Lattice parameter b of In2AsP (Pmn2_1) as a function of share of In replaced by Ga

This section finds the share of In replaced by Ga giving In2AsP (Pmn2_1) a lattice parameter b of 6.7631 Å, within 0.0300 Å, using r2SCAN calculations in the unnamed plane-wave code. No runs are provided outside the set 0, 25, 50, 75 and 100 %.

Run 1: 25 %, result 7.2298 Å. Since the result exceeds the target and one run cannot show the trend, 0 % is tried next. Result: 7.3424 Å. Since the last step went the wrong way, 75 % is tried on the other side. Result: 6.9216 Å. Continuing in the same direction, the run at 100 % gives 6.7834 Å. With 6.7834 Å at 100 %, the target of 6.7631 Å is met after four runs.